**Finding a crystal with a target band gap among crystals that contain oxygen**

We search 8 crystals that contain oxygen for a band gap of 4.2 eV, allowing 0.2 eV. The band gap of each candidate is computed separately with GLLB-SC in GPAW 26.7.0. Structures used here come from earlier relaxations with PBE. For every candidate, the mean atomic mass is known beforehand and given below.

| candidate | structure | mean atomic mass (u) |
|---|---|---|
| LiTaO3 | Cmcm | 47.2 |
| NbNO | P2_1/c | 41.0 |
| KBiO2 | R-3m | 70.0 |
| BaSrTi2O6 | P4/mmm | 41.7 |
| HfTiO4 | P2_1/c | 48.4 |
| BPO4 | I-4 | 17.6 |
| WSnO5 | Pm | 54.6 |
| ZrO2 | rutile | 41.1 |

Earlier results for crystals that contain oxygen show that those with a higher mean atomic mass mostly have a smaller band gap. This guides the choice of candidates.

1. The first result, for LiTaO3, is 6.2 eV.
2. This is too high, so the next candidate has a higher mean atomic mass: WSnO5, with 54.6 u. It gives 2.0 eV.
3. From the last two results, a linear estimate points to a mean atomic mass of roughly 50.7 u. Among those left, HfTiO4 is closest with 48.4 u. It returns 4.2 eV.

HfTiO4 meets the target with 4.2 eV, after three runs.